The task is to identify which of 10 films with (110) faces that contain fluorine reaches an ionisation energy of 6.62 eV within 0.10 eV. Calculations with HSE06@PBE in GPAW 26.7.0 treat one candidate at a time. The geometries had been optimized with PBEsol prior to the calculations reported here. The following table reports the band gap of each candidate from earlier calculations.

\begin{tabular}{lrrr}
\hline
candidate & crystal structure & film & band gap (eV) \\
\hline
Li3Al3Br2F10(110) & – & 9 Å, Br at the surface & 5.86 \\
HfNF(110) & half-Heusler & 12.7 Å & 4.32 \\
CsBrF(110) & I4/mmm & 9.1 Å & 3.94 \\
MgZnHF3(110) & Cmcm & 13.5 Å & 7.13 \\
ZnF2(110) & rutile & 13.3 Å & 5.53 \\
Cs2InAgF6(110) & Fm-3m & 9.6 Å & 4.22 \\
Sn2IF3(110) & Cmcm & 4.1 Å & 3.56 \\
NaF(110) & rock salt & 6.6 Å & 6.93 \\
Na4H3F(110) & P4/mmm & 9.5 Å & 4.26 \\
BaSrF4(110) & – & 8 Å, Ba at the surface & 7.20 \\
\hline
\end{tabular}

Within films with (110) faces that contain fluorine, earlier results link a larger band gap to a higher ionisation energy in most cases. The candidates are chosen accordingly.

The first candidate is Sn2IF3(110), with an ionisation energy of 6.12 eV. The result lies below the target. The search therefore moves to CsBrF(110), whose band gap is larger at 3.94 eV, and obtains 6.64 eV. This is the crystal that was looked for, and the search ends.